# A worked example: biaxial strain in the (001) plane and the density of Ge2SiN4 (Pm)

Here we search for one setting. What biaxial strain in the (001) plane brings the density of Ge2SiN4 (Pm) to 4.541 g/cm³? We accept any result within 0.008 g/cm³. The runs use VASP with PBEsol. The available settings are 0, +1, +2 and +3 %. No values in between can be computed here.

Run one, at 0 %, gives 4.653 g/cm³.

So far the value is too high. Since stretching a crystal usually lowers its density, the search moves to +2 %. That run gives 4.546 g/cm³. That meets the tolerance. No further runs are needed.